Which of 11 crystals of space group P4/mbm that contain silicon has a longitudinal speed of sound of 6.719 km/s, to within 0.050 km/s? To answer this, candidates are calculated one after another with PBEsol in the unnamed code. As a basis for the selection, the table lists the previously known mean atomic mass of each candidate.

```
candidate  mean atomic mass (u)
Ti2RuSi2                   50.6
Ti2TaSi2                   66.6
Zr2NbSi2                   66.3
Hf2TaSi2                  118.8
TiNb2Si2                   58.0
Ti2WSi2                    67.1
Zr2TiSi2                   57.3
Zr2TaSi2                   83.9
Zr2WSi2                    84.5
Ti2PtSi2                   69.4
Ti2IrSi2                   68.8
```

Earlier results for crystals of space group P4/mbm that contain silicon show that those with a higher mean atomic mass mostly have a lower longitudinal speed of sound. This guides the choice of candidates. The first candidate is Ti2PtSi2, with a calculated longitudinal speed of sound of 6.372 km/s. As the result falls short of the target, the next candidate should have a lower mean atomic mass. Zr2TiSi2, at 57.3 u, is chosen and yields 7.102 km/s. Drawing a straight line through the two most recent results, one expects the target at a mean atomic mass of roughly 63.6 u. Among those left, Zr2NbSi2 (66.3 u) is nearest, and its result is 6.994 km/s. Since the result is too high, the search moves to a higher mean atomic mass. The candidate Ti2WSi2, whose mean atomic mass is 67.1 u, gives 6.835 km/s. The value is above the target. A higher mean atomic mass is therefore sought, and Ti2IrSi2 (68.8 u) is calculated next, giving 6.746 km/s. Accordingly, this is the crystal sought, and the search is concluded.